Finding the strain along [11-20] under uniaxial stress that gives TiMoN2 (P-6) a chosen mean nearest-neighbour distance

At what strain along [11-20] under uniaxial stress does the mean nearest-neighbour distance of TiMoN2 (P-6) reach 2.002 Å, within 0.001 Å? Calculations with r2SCAN in VASP 6.6.1 answer this. The choice of setting is limited to -1, 0, +1 and +2 %.

The first run, at 0 %, gives 2.007 Å.

The value so far is too high. Since stretching a crystal usually moves its atoms apart, the next setting is -1 %. It gives 2.001 Å.

This meets the target, 2.002 Å, within the tolerance. The search took two runs.

The exact value 2.002 Å would fall at roughly -0.83 %, by interpolation between runs.